# The biaxial strain in the (0001) plane at which CaCd2P2 (P-3m1) reaches a target density

For CaCd2P2 (P-3m1), we search for the biaxial strain in the (0001) plane that gives a density of 4.89 g/cm³ within 0.01 g/cm³. The calculations use PET-OMat-S in UPET. The available settings are -2, -1, 0, +1 and +2 %, and no others.

The search begins at 0 %, where the result is 4.77 g/cm³.
The current result is too low. It is known that stretching a crystal usually lowers its density. The search accordingly steps to −1 %, where the value becomes 4.83 g/cm³.
From a linear estimate through the last two runs, the target lies at about −2.0 %. The closest setting we can use is −2 %, which gives 4.89 g/cm³.
With this value inside the tolerance, no further run is needed.